Candidates are drawn from 10 crystals of space group Pc, and for each in turn the formation energy is calculated with LDA in SIESTA 5.4.2. The aim is a value of −3.708 eV/atom, within 0.100 eV/atom. The volume per atom of each candidate is known from earlier calculations and is listed below.

```
candidate  volume per atom (Å³)
TaNbP2                    15.26
Mg2GeSnN4                 12.76
HfWO4                     10.54
GaInAsN                   18.61
ScNbO4                    10.44
Mg2SiGeN4                 11.08
ScTaO4                    10.40
ZrHfO4                    10.85
ZnCd2HgS4                 22.84
HfTiSe4                   20.72
```

Earlier results for crystals of space group Pc show that those with a larger volume per atom mostly have a higher formation energy. This guides the choice of candidate.

For Mg2SiGeN4, the first candidate, the formation energy comes out at −1.330 eV/atom. With the result above the target, ScTaO4 follows, having a volume per atom of 10.40 Å³, which is smaller. Its result is −3.697 eV/atom. As the value meets the target of −3.708 eV/atom within the tolerance, the search ends with this crystal.